My goal was a mean nearest-neighbour distance of 2.759 Å for CdAu (R-3m), within 0.010 Å, by adjusting the share of Cd replaced by Zn. I did the calculations in VASP 6.6.1 at the PBEsol level. Runs are possible only at 0, 25, 50, 75 and 100 %.

Starting at 0 %, I got a value of 2.906 Å. The value from my first run was too high, and that run had used the last setting available in that direction. That left one side only, so I tried 50 % and got 2.831 Å. From a linear estimate based on the last two results, the target should lie near 98 %. I ran the closest available setting, 100 %, and got 2.729 Å. The last two runs, joined by a straight line, point to about 85 %. I went with 75 %, the closest I could do, which gave 2.785 Å. I could not find a setting within the tolerance. The target, 2.759 Å, lies between what I got for 75 % and for 100 %, which are next to each other in the list. 75 % is closer, with 2.785 Å, and linear interpolation suggests the target would be reached near 87 %.

Below are all the runs I just described, in the order I made them.

```
share replaced (%),mean nearest-neighbour distance (Å)
0,2.906
50,2.831
100,2.729
75,2.785
```